Using PBEsol in GPAW, we look for the pressure that brings the lattice parameter c of SiGeO4 (P-6m2) to 8.850 Å, with a tolerance of 0.008 Å. The available settings are limited to 0, 2, 4 and 8 GPa.

The first calculation is done at 2 GPa. It comes out at 8.895 Å.
Our current value is too high, and pressure usually shortens the lattice parameters. The search therefore moves to 8 GPa, which gives 8.781 Å.
From a straight line through the previous two runs, the estimate is about 4.4 GPa. The next run is at 4 GPa, as near to it as we can get, giving 8.855 Å.
The search is complete after three runs. The setting 4 GPa gives 8.855 Å, which meets the target of 8.850 Å.